Here's the question. At what strain along [11-20] under uniaxial stress does the mean nearest-neighbour distance of LiNbO2 (P6_3/mmc) reach 2.077 Å, within 0.002 Å? We answer it with MS0 calculations in VASP. Runs are possible at -3, -2, -1 and 0 %. That's the full list.

At −2 %, the result is 2.088 Å. That's our starting point. Right now we are too high. Here is the physics: stretching a crystal usually moves its atoms apart. That points to −3 %. The result is 2.076 Å. Close enough to 2.077 Å. We can stop. If we interpolate between the runs, we'd hit exactly 2.077 Å at about −2.92 %.